# HgSe (zinc blende): mean nearest-neighbour distance against share of Se replaced by S

For HgSe (zinc blende), the mean nearest-neighbour distance depends on the share of Se replaced by S. Using PET-MAD-S 1.6 in UPET 0.3.1, we search for the share of Se replaced by S that gives 2.593 Å, within 0.006 Å. Consider only 0, 25, 50, 75 and 100 %, since runs at any other setting are not possible here.

At 50 %, the calculation yields 2.607 Å. Since the value is too high and one run does not fix the direction, a second point is taken at 25 %. It gives 2.624 Å. A linear estimate based on the last two runs gives about 71 %. At 75 %, the nearest available setting, the result is 2.589 Å. The result is within the tolerance of the target value, so no further run is needed. The search took three runs.

The runs described above are listed below in the order in which they were made.

```
share replaced (%)	mean nearest-neighbour distance (Å)
50	2.607
25	2.624
75	2.589
```